In this section I look among 16 crystals that contain tin for one whose band gap is 2.200 eV, to within 0.100 eV. Each candidate was calculated in turn with r2SCAN, using the unnamed plane-wave code.

Earlier calculations provide the mean nearest-neighbour distance of every candidate, and I collect them here.

| candidate | structure | mean nearest-neighbour distance (Å) |
|---|---|---|
| MgSnP | P4/nmm | 2.5421 |
| Si6GeSnC4 | Cm | 2.0036 |
| SiGeSnCO8 | Imm2 | 1.5691 |
| Hf2Sn3O10 | Cmmm | 2.0678 |
| HfSn3O8 | P-42m | 2.0172 |
| ThSn | CsCl type | 3.3598 |
| Ge2SnO6 | C2/c | 1.7691 |
| HfSiGe4Sn2O16 | P1 | 1.7561 |
| Cu5Sn | R32 | 2.6029 |
| NiCuAu2Sn4 | C2/m | 2.6226 |
| SiSn | P3m1 | 2.6023 |
| SnF3 | Fm-3m | 2.0279 |
| Mg2GeSnO6 | C2/m | 1.9778 |
| SnPbO3 | cubic perovskite | 2.2066 |
| SiGe2SnO8 | Cmm2 | 1.8456 |
| InNiSn | half-Heusler | 2.6707 |

For crystals that contain tin, previous results indicate that the band gap is mostly smaller when the mean nearest-neighbour distance is larger. This tells me which candidate to take next. I began with SiGe2SnO8, for which the band gap comes out as 2.665 eV. Since the value exceeds the target, the next candidate should have a larger mean nearest-neighbour distance. I chose Mg2GeSnO6 (1.9778 Å) and obtained 3.182 eV. The result for Mg2GeSnO6 moved away from the target, contrary to the rule of thumb, so the mean nearest-neighbour distance is evidently not all that matters. I continue the search nonetheless. Since the value exceeds the target, the next candidate should have a larger mean nearest-neighbour distance. I chose SnPbO3 (2.2066 Å) and obtained 2.218 eV. The search is over: this is the crystal that meets the target of 2.200 eV.